# Biaxial strain in the (111) plane required for a given minimum direct gap of K2NaAlF6 (Fm-3m)

The aim is to find the biaxial strain in the (111) plane at which the minimum direct gap of K2NaAlF6 (Fm-3m) reaches 9.45 eV, within 0.01 eV. This is determined with HSE06@PBE calculations in GPAW 26.7.0. The crystal structures had been relaxed with PBEsol before these calculations. Runs are available at -2.25, -1.5, -0.75 and 0 % and at no intermediate or further settings.

The first calculation is done at 0 % and gives 9.40 eV. With the first run at the edge of the range giving too low a value, the search could only move in one direction. −0.75 % was therefore used next and gave 9.46 eV. This is within the tolerance, so the search ends after two runs.